At which strain along [001] under uniaxial stress does the volume per atom of Cu3Au4PdSn4 (C2/m) reach 17.26 Å³, within 0.01 Å³? Calculations with LDA in the unnamed code answer this. Calculations are available only at -3.6, -2.4, -1.2 and 0 %.

The first result, at 0 %, is 17.42 Å³. The value so far is too high. Since stretching a crystal usually gives it more volume, the next setting is −2.4 %, which gives 17.26 Å³. The target is reached at −2.4 %, where the value is 17.26 Å³.